Which biaxial strain in the (001) plane brings the minimum direct gap of LiC (Immm) to a set value

The task is to find the biaxial strain in the (001) plane at which the minimum direct gap of LiC (Immm) reaches 4.64 eV, within 0.02 eV. We answer it with HSE06@PBE calculations in GPAW 26.7.0. Before these calculations, the structures were relaxed with PBEsol, which is not the method used for the values themselves. Calculations are available only at -2.4, -1.2, 0, +1.2 and +2.4 %, so the answer has to be chosen from among these settings.

Starting at 0 %, the result is 4.53 eV. The result falls short of the target, and one run cannot tell us which way to go. A second run at -2.4 % gives 4.33 eV. A straight line through the last two runs reaches the target at about +1.3 %. The nearest available setting is +1.2 %, which gives 4.64 eV. Since this lies within the tolerance of the target value, we stop here, having made three runs in total.